### Finding a crystal with a target density among crystals that contain sulfur

The aim is to find which of 12 crystals that contain sulfur has a density of 4.065 g/cm³ within 0.100 g/cm³. Calculations with r2SCAN in VASP treat the candidates one after the other. All candidates come with a known mean atomic mass, given in the following table.

\begin{tabular}{lrr}
\hline
candidate & structure & mean atomic mass (u) \\
\hline
Be2CdHgS4 & P3m1 & 57.41 \\
AlGa2Ag3S6 & P31m & 56.87 \\
Cu3PS4 & P2\_1 & 43.73 \\
Na4Mg2SeS3 & Fmm2 & 31.57 \\
Ti4FeS8 & C2/m & 38.75 \\
Pb4Se3S & Pmm2 & 137.22 \\
HfSnTeSe2S & P1 & 102.47 \\
Mg2SeS & P-4m2 & 39.91 \\
InSnPS6 & R3 & 50.76 \\
Zn2HgSeS2 & P3m1 & 79.07 \\
ZnCuS2 & P-4m2 & 48.26 \\
Cu3SbS4 & I-43m & 55.08 \\
\hline
\end{tabular}

The choice follows a trend from earlier results: among crystals that contain sulfur, a higher mean atomic mass mostly comes with a higher density. We start with Be2CdHgS4 and obtain a density of 4.844 g/cm³. Since the result is too high, the next candidate has a lower mean atomic mass. Mg2SeS (39.91 u) gives 2.725 g/cm³. From a straight line through the two most recent results, the target corresponds to a mean atomic mass of about 50.98 u. The closest remaining crystal is InSnPS6 (50.76 u), with a result of 4.038 g/cm³. This makes it the crystal sought, and the search stops here.